**Search over share of Se replaced by Te for a target band gap of CaSe (rock salt)**

Calculations with PBEsol+D3(BJ) in SIESTA are used to find the share of Se replaced by Te at which the band gap of CaSe (rock salt) comes to 1.413 eV, within 0.030 eV. The choice of setting is confined to 0, 25, 50, 75 and 100 %, as runs cannot be performed anywhere else.

A first run was made at 25 %, giving 1.798 eV. The result is too high. Since one run does not show which way to go, a second run was made at 75 %, giving 1.535 eV.

Drawing a straight line through the last two results gives about 98 % for the target. At 100 %, the nearest setting available, 1.430 eV was found. As the target is reached within the tolerance, the search is stopped. Three runs were made in all.